Which pressure gives InTlSeS (P4/mmm) a Fermi velocity of 7.471 ×10⁵ m/s, within 0.020 ×10⁵ m/s? This is determined with PBE in VASP. Runs are possible only at the following settings: 0, 0.5, 1 and 2 GPa.

The search starts at 0 GPa, with a result of 7.146 ×10⁵ m/s. Run one, at the limit of the range, gave too low a value, which leaves the settings on one side. Of these, 1 GPa is next and yields 7.322 ×10⁵ m/s.

The last two runs, joined by a straight line, put the target at about 1.85 GPa. The run at 2 GPa, nearest available, gives 7.484 ×10⁵ m/s. The result is within the tolerance, and the search stops.